We search 10 crystals of four elements for a mean nearest-neighbour distance of 2.79 Å, within 0.03 Å, calculating one candidate after another with LDA in the unnamed plane-wave code.

For all candidates the mean atomic mass is known in advance:

| candidate | mean atomic mass (u) |
|---|---|
| Sc2CdSnO6 (P-6m2) | 41.7 |
| NbMoSe2S2 (P3m1) | 68.5 |
| ScInCdO4 (R3m) | 48.0 |
| Cd2HgSeS2 (Cm) | 94.8 |
| Sc3BiTe5Se (Cm) | 106.1 |
| Mg8SiGe2Sn (I4/mmm) | 40.5 |
| AlGaIn2O6 (P-6m2) | 42.2 |
| Mg3Zn2CdSe6 (P3m1) | 65.8 |
| La2Mn3AuSi4 (P-4m2) | 75.2 |
| LaFeAsS (P4/nmm) | 75.4 |

The choice follows a trend seen for crystals of four elements. Earlier results show that a higher mean atomic mass mostly comes with a larger mean nearest-neighbour distance.

1. Starting with Mg8SiGe2Sn, we get 2.74 Å.
2. Since that is too low, we choose Sc2CdSnO6, with a higher mean atomic mass of 41.7 u, and obtain 2.03 Å.
3. The result for Sc2CdSnO6 moved away from the target, against the rule of thumb, so mean atomic mass is not all that counts. We continue. Since that is too low, we choose Sc3BiTe5Se, with a higher mean atomic mass of 106.1 u, and obtain 2.78 Å.

This is the crystal we were after, found after three runs.